The question here is at which biaxial strain in its plane the film height of WMo3Se7S (single layer) reaches 3.39 Å, within 0.01 Å. We answer it with calculations using LAK in VASP. Results can be looked up for the settings -2, -1, 0, +1 and +2 %, but not for any intermediate setting.

The search begins with a run at 0 %. The result is 3.41 Å. Too high. Since one point says nothing about the direction, we make a second run at -2 %, which gives 3.46 Å. A straight line through the last two runs reaches the target at about +0.8 %. The nearest setting available is +1 %, which gives 3.39 Å. That is close enough to the target of 3.39 Å, and the search ends after three runs.